Which of 13 crystals that contain zinc has a transverse speed of sound of 2.6 km/s, within 0.1 km/s? The transverse speed of sound is calculated with Stillinger-Weber in LAMMPS for one candidate at a time.

For all candidates, the mean atomic mass is already available, as listed below.

```
candidate    structure  mean atomic mass (u)
ZnCd4S5             Cm                    68
HgZnTe2          P-4m2                   130
Zn2CdSe2S           P1                    72
Zn5Hg2TeS6         R3m                    75
Zn5Te2SeS2       I-4m2                    73
Zn4HgTe5           I-4                   110
ZnHgTeSe          Pmm2                   118
Zn2CdHg3Te6         Cm                   134
Zn5Te4Se         I-4m2                    92
Zn5CdHg2S8          Pm                    69
Zn5Cd2Se7          R3m                    79
Zn3CdHgTe5          Cm                   115
ZnHg3Te4         P-4m2                   147
```

Among crystals that contain zinc, a higher mean atomic mass mostly goes with a smaller value of transverse speed of sound, according to earlier results. The search makes use of this.

The first candidate is ZnHg3Te4, with a transverse speed of sound of 1.4 km/s. The result lies below the target. The search therefore moves to Zn5Hg2TeS6, whose mean atomic mass is lower at 75 u, and obtains 2.4 km/s. Because the result is too low, ZnCd4S5 is calculated next. Its mean atomic mass of 68 u is lower, and it yields 2.8 km/s. A straight line through the previous two results reaches the target at a mean atomic mass of about 72 u. Calculating Zn2CdSe2S, the closest remaining candidate at 72 u, gives 2.6 km/s. This is the crystal that was looked for, and the search ends.